### Search over biaxial strain in the (001) plane for a set minimum direct gap in La2Ti3ZnO10 (I-4m2)

Target: a minimum direct gap of 2.292 eV for La2Ti3ZnO10 (I-4m2), within 0.005 eV. The setting varied is biaxial strain in the (001) plane, and each run uses PBE in Quantum ESPRESSO. The available settings are limited to -0.5, 0, +0.5 and +1 %.

The first run, at 0 %, gives 2.338 eV. This is too high, and one run does not show which way to move, so a second run is made at +0.5 %. It gives 2.309 eV. The straight line through the two most recent runs meets the target at about +0.79 %. At +1 %, the nearest setting, the result is 2.283 eV. The search ends without a match. The target of 2.292 eV falls between the results for neighbouring settings +0.5 % and +1 %, yet both miss the tolerance. +1 % comes closest, with 2.283 eV, and linear interpolation puts the target near +0.83 %.